This search goes through 11 films that contain zinc, calculating the ionisation energy of each in turn with HSE06 in VASP, until one reaches 6.01 eV within 0.05 eV. Geometries come from an earlier relaxation with r2SCAN. From earlier calculations, each candidate has a known band gap:

```
candidate           crystal structure    film  band gap (eV)
ZnCd2Hg3Te3S3(010)                 Cm   6.5 Å            1.8
ZnIn4P4S(11-20)                   R3m   6.2 Å            1.3
Zn2CdHg3Te6(010)                   Cm  20.1 Å            1.3
Zn5TeS4(100)                    I-4m2   7.8 Å            2.4
Zn4HgTe5(11-20)                   R3m   8.7 Å            2.2
ZnHgS2(10-10)                  P6_3mc   6.8 Å            1.9
MgZnO2(11-20)                    P3m1   4.9 Å            3.8
MgZnCd3Te5(11-20)                 R3m   6.8 Å            2.5
ZnHgSe2(11-20)                    R3m   8.3 Å            1.9
MgZn2CdS4(010)                     Cm   5.9 Å            3.7
Zn5Te4Se(010)                      Cm   4.2 Å            3.3
```

Earlier results for films that contain zinc show that those with a larger band gap mostly have a higher ionisation energy. This guides the choice.

Starting with Zn5TeS4(100) gives 5.58 eV. Too low. Turning to a larger band gap, the next candidate is MgZn2CdS4(010) (3.7 eV), which gives 6.82 eV. Above target, so the search moves to a smaller band gap: MgZnCd3Te5(11-20) at 2.5 eV gives 5.85 eV. With the value too low, Zn5Te4Se(010) is tried next for its larger band gap of 3.3 eV. Result: 5.99 eV. This is the crystal that was looked for. It meets 6.01 eV, and the search needed four runs.